The ionisation energy of 12 films that contain mercury is not yet known. One with 5.81 eV, within 0.03 eV, is wanted. They are calculated one at a time with r2SCAN in VASP. The table below gives the band gap of each candidate, taken from earlier calculations.

\begin{tabular}{lrrr}
\hline
candidate & crystal structure & film & band gap (eV) \\
\hline
CdHgTeS(11-20) & P3m1 & 8.7 Å & 1.421 \\
Mg2ZnHgO4(010) & Amm2 & 15.9 Å & 0.767 \\
Cd2HgSeS2(010) & Cm & 8.3 Å & 1.582 \\
CdHgSeS(11-20) & R3m & 6.5 Å & 1.494 \\
ZnHgS2(10-10) & P6\_3mc & 6.8 Å & 1.303 \\
ZnHgTeS(11-20) & P3m1 & 4.3 Å & 2.373 \\
CdHgTeSe(11-20) & P3m1 & 9.1 Å & 1.300 \\
ZnHg4Te5(11-20) & R3m & 9.1 Å & 1.111 \\
Mg2Hg2SeS3(11-20) & R3m & 4.2 Å & 2.852 \\
Zn2HgTe3(11-20) & P3m1 & 4.4 Å & 2.134 \\
Cu2HgI4(101) & I-42m & 10.8 Å & 1.244 \\
Cd2Hg2Te3Se(11-20) & R3m & 6.9 Å & 1.254 \\
\hline
\end{tabular}

The candidates are films that contain mercury. In earlier results for such crystals, a larger band gap mostly went with a higher ionisation energy. This rule guides the search.

The search starts with Cd2HgSeS2(010), whose ionisation energy is 6.02 eV.

Since this exceeds the target, the search moves to a smaller band gap. ZnHg4Te5(11-20) has 1.111 eV and gives 5.21 eV.

A linear estimate from the last two results gives a band gap of about 1.460 eV. The nearest remaining candidate is CdHgSeS(11-20), with 1.494 eV. Its result is 5.79 eV.

This is the crystal sought. The search took three runs.